At what pressure does the longitudinal speed of sound of MgAg (CsCl type) come to 4.72 km/s, within 0.04 km/s? This is settled by calculations with VASP 6.6.1 using PBEsol. Because runs can be performed only at 0, 2.5, 5 and 10 GPa, the discussion that follows is confined to these settings.

The first run, at 0 GPa, gives 4.32 km/s.
A value that is too low at the very end of the range leaves only the settings on one side to be tried, and the search accordingly moved to 5 GPa, where the result was 4.71 km/s.
The result is therefore close enough to the target, and the search concluded after two runs.